# Search over pressure for a given band gap of AlB3N4 (Imm2)

The runs below seek the pressure at which AlB3N4 (Imm2) has a band gap of 2.05 eV, within 0.02 eV. All of them were carried out with LDA in SIESTA 5.4.2. Structural relaxation was done in a separate, earlier step with r2SCAN+D3(BJ), and the values here were computed on the resulting structures. Because runs are possible only at 0, 1.5, 3 and 4.5 GPa, any setting outside this list lies beyond what the data set can address.

The search begins at 0 GPa, where the result is 2.38 eV. The search began at one end of the settings, where the result turned out too high. Only one direction was left open after that, and the following run, at 1.5 GPa, gave 2.19 eV. From a straight line through the previous two points, the target should lie at about 2.6 GPa. The run at 3 GPa, the closest setting available, returns 2.04 eV. That result lies close enough to the target of 2.05 eV, and no further runs were needed.